This section shows how the strain along [100] under uniaxial stress needed for a volume per atom of 9.614 Å³ in H4C9N2O (C2/m) can be found by calculation. We accept a deviation of 0.004 Å³ and use r2SCAN+D3(BJ) in the unnamed code. In the present case, a calculation can be run at -2, -1, 0, +1 and +2 % only.

Our starting point is 0 %, which gives 9.564 Å³. Our result is too low, and we use what is known to decide the next step. As stretching a crystal usually gives it more volume, the appropriate setting is +1 %. With it we obtain 9.591 Å³. If we draw a straight line through the last two runs, it meets the target at roughly +1.9 %. We therefore take the nearest available setting, +2 %, and obtain 9.611 Å³. The value agrees with the target of 9.614 Å³ within the tolerance, which concludes the search after three runs.